The question here is which of 13 crystals of space group P3m1 has a maximum zone-centre phonon frequency without LO shift of 870.97 cm⁻¹, within 20.00 cm⁻¹. The maximum zone-centre phonon frequency without LO shift is calculated for one candidate at a time with PET-OMAD-S+D3(BJ) in UPET 0.3.1. Already known for all candidates, the mean atomic mass is collected in the table below.

| candidate | mean atomic mass (u) |
|---|---|
| In2AsP | 83.9 |
| W4Te3Se5 | 126.1 |
| W2Mo2TeS7 | 76.0 |
| Ga2AsP | 61.3 |
| TiSi3C4 | 22.5 |
| Bi2TeSe | 156.1 |
| Al4SeS3 | 35.4 |
| Sc2AlInN4 | 36.0 |
| Zn3Te2Se | 88.4 |
| TiSiC2 | 25.0 |
| MgZn2S3 | 41.9 |
| Al2AsP | 40.0 |
| Al3AsPN | 33.5 |

Within crystals of space group P3m1, earlier results show that the maximum zone-centre phonon frequency without LO shift is mostly lower where the mean atomic mass is higher. This tendency guides the selection.

Starting with Ga2AsP, the calculation gives 352.60 cm⁻¹.

With the value too low, TiSi3C4 follows, having a lower mean atomic mass of 22.5 u. It gives 873.35 cm⁻¹.

Since the result is close enough to the target of 870.97 cm⁻¹, this is the crystal sought, found after two runs.